**Solution: tuning the volume per atom of Li2TaNbS6 (R3) through the biaxial strain in the (0001) plane**

I want the biaxial strain in the (0001) plane at which Li2TaNbS6 (R3) has a volume per atom of 19.68 Å³, to within 0.05 Å³. To find it, I run PET-OMat-S calculations in UPET. Only the following settings can be computed: -2, -1, 0, +1 and +2 %.

I start at -1 %, which gives 19.46 Å³. So far the value is too low. From physics, stretching a crystal usually gives it more volume. I therefore continue with 0 %, and the result is 19.71 Å³. The result lies within the tolerance, and I end the search. If I interpolate between the runs, the value 19.68 Å³ falls at about -0.12 %.